The mean nearest-neighbour distance of InAs (wurtzite) should come to 2.6289 Å, give or take 0.0008 Å. We vary the biaxial strain in the (10-10) plane and compute the mean nearest-neighbour distance with r2SCAN in GPAW. The available settings are -0.8, 0, +0.8 and +1.6 %. No other settings can be run.

First run: 0 %, giving 2.6384 Å. Because stretching a crystal usually moves its atoms apart, a result that is too high calls for a move toward -0.8 %. That run gives 2.6290 Å. That is close enough to 2.6289 Å. The search stops after two runs.